The aim is to find the biaxial strain in the (111) plane at which the density of ScS (rock salt) reaches 3.551 g/cm³, within 0.005 g/cm³, using r2SCAN calculations in the unnamed plane-wave code. We can run the calculations at 0, +1, +2 and +3 %, and at no other settings.

Starting at 0 %, the calculation gives 3.620 g/cm³.

Our value at this stage is too high, and stretching a crystal usually lowers its density. The next setting is therefore +1 %, with a result of 3.583 g/cm³.

A straight line through the last two runs reaches the target at about +1.9 %. The nearest available setting is +2 %, which gives 3.548 g/cm³.

With this result inside the tolerance, no further runs are needed.